This experiment searches 8 crystals of three elements for a maximum zone-centre phonon frequency without LO shift of 2288.71 cm⁻¹, with a tolerance of 80.00 cm⁻¹. The maximum zone-centre phonon frequency without LO shift of each candidate is obtained separately with HSE06+D3 in VASP. The table below lists the volume per atom of each candidate, taken from earlier calculations.

```
candidate  structure  volume per atom (Å³)
AuCN             R3m                20.743
Cu2GeCl6         R-3                22.165
Ga2TeSe        P-6m2                27.829
Al2Cd2Se5      P-3m1                24.505
ZnH6C2        P2_1/c                 9.986
Ca2Al2Se5      P-3m1                25.997
CSO              R3m                22.889
MgGa2Se4        R-3m                24.258
```

Earlier results for crystals of three elements show that those with a larger volume per atom mostly have a lower maximum zone-centre phonon frequency without LO shift. This guides the choice of candidates.

First to be calculated is Cu2GeCl6, with 305.94 cm⁻¹.

Below target. Next: ZnH6C2, smaller volume per atom (9.986 Å³). Result: 3122.61 cm⁻¹.

Since the value lies above the target, AuCN is chosen for its larger volume per atom of 20.743 Å³. Its result is 2334.02 cm⁻¹.

The crystal sought has thus been found, and the search is complete.